The question is which of 9 films that contain sulfur has an ionisation energy of 5.78 eV, within 0.03 eV. The ionisation energy is calculated with PBEsol+D3(BJ) in SIESTA 5.4.2, one candidate at a time.

Previously calculated values of the mean nearest-neighbour distance are shown below. Each row is one candidate.

\begin{tabular}{lrrr}
\hline
candidate & crystal structure & film & mean nearest-neighbour distance (Å) \\
\hline
In2S3(11-20) & R-3c & 9.9 Å & 2.5309 \\
HgS(110) & zinc blende & 4.2 Å & 2.4743 \\
La3Ga3S2O7(100) & – & 8 Å, S at the surface & 2.0899 \\
Zn3SeS2(010) & Imm2 & 11.6 Å & 2.3136 \\
CdZnS2(11-20) & P3m1 & 3.9 Å & 2.3230 \\
CaSO4(110) & F-43m & 6.0 Å & 1.6204 \\
Zn3Cd2S5(11-20) & R3m & 7.8 Å & 2.3313 \\
KBiS2(11-20) & R-3m & 8.3 Å & 2.7370 \\
CdS(11-20) & wurtzite & 8.3 Å & 2.4696 \\
\hline
\end{tabular}

Candidates are chosen with one trend in mind. In earlier results for films that contain sulfur, those with a larger mean nearest-neighbour distance mostly show a lower ionisation energy.

The first crystal tried is CdZnS2(11-20), with an ionisation energy of 6.41 eV. This lies above the target. Next is In2S3(11-20), whose mean nearest-neighbour distance is larger, at 2.5309 Å. Its result is 6.07 eV. The last two results, joined by a straight line, suggest a mean nearest-neighbour distance of about 2.7082 Å. KBiS2(11-20) is nearest among those left, at 2.7370 Å. It gives 4.40 eV. The search stops with no crystal found. To fit, a crystal would need a mean nearest-neighbour distance of at least 2.5309 Å and at most 2.7370 Å. This follows from the results of three runs and from the rule used to pick candidates. No remaining candidate has such a mean nearest-neighbour distance. The nearest value came from In2S3(11-20), which has 6.07 eV.